To find the strain along [001] under uniaxial stress that gives VAlFe2 (Heusler) a density of 7.02 g/cm³ (within 0.01 g/cm³), we ran a series of r2SCAN calculations in the unnamed code. For this question, the choice is limited to -4.5, -3, -1.5 and 0 %, since those are the only settings at which runs are possible.

Starting at 0 %, we obtain 6.96 g/cm³. At this point the result is too low. It is known that stretching a crystal usually lowers its density. Following that, the next run uses −3 %, and the value there is 7.08 g/cm³. Drawing a straight line through the last two results, the target falls at about −1.5 %. The nearest setting we can use is −1.5 %. It gives 7.02 g/cm³. This is acceptably close to the target of 7.02 g/cm³, so the search is complete.